At which pressure does the lattice parameter c of Si2GeSnO8 (Immm) come to 6.192 Å, within a tolerance of 0.006 Å? Calculations with PET-OMAD-S, carried out in UPET 0.3.1, are used to answer this. Runs were possible at 0, 3, 6, 9 and 12 GPa only, and the discussion below is confined to these settings.

The first calculation, at 0 GPa, gives 6.311 Å. At 6 GPa, the calculation gives 6.248 Å. This setting was selected because the preceding value was too high and because pressure usually shortens the lattice parameters.

A straight line through the last two results reaches the target at about 11.3 GPa. The nearest available setting is 12 GPa, which gives 6.193 Å. With this result, the target of 6.192 Å is met within the tolerance, and the search concludes after three runs.

All calculations discussed in this section are summarised below in chronological order.

```
pressure (GPa)  c (Å)
0               6.311
6               6.248
12              6.193
```